At which biaxial strain in the (001) plane does the density of Ti2N (I4_1/amd) reach 4.929 g/cm³, within 0.020 g/cm³? Calculations with r2SCAN in the unnamed plane-wave code answer this. Only the values -3, -1.5, 0, +1.5 and +3 % can be sampled in the calculations.

The starting point is 0 %. It gives 4.830 g/cm³. The value is too low at this point. We moved to -1.5 %, since stretching a crystal usually lowers its density. The new value is 4.936 g/cm³. This is within the tolerance of the target. The search ends here.